We want the biaxial strain in the (100) plane at which W3MoSe5S3 (Cm) has an in-plane stress of -3.4 GPa, give or take 0.4 GPa. I used PBE+D3(BJ) in VASP 6.6.1 to find it. I can only run it at -1.6, -0.8, +0.8 and +1.6 %.

The first run, at -1.6 %, gives -4.3 GPa. Right now the value is too low. Since more stretching needs more tensile stress, I moved to -0.8 %. The value there is -2.1 GPa. Between the neighbouring settings -1.6 % and -0.8 %, the result passes through -3.4 GPa. Neither of them lands within the tolerance, though. -1.6 % comes closest, with -4.3 GPa. If the result changed linearly between them, the target would sit at roughly -1.27 %.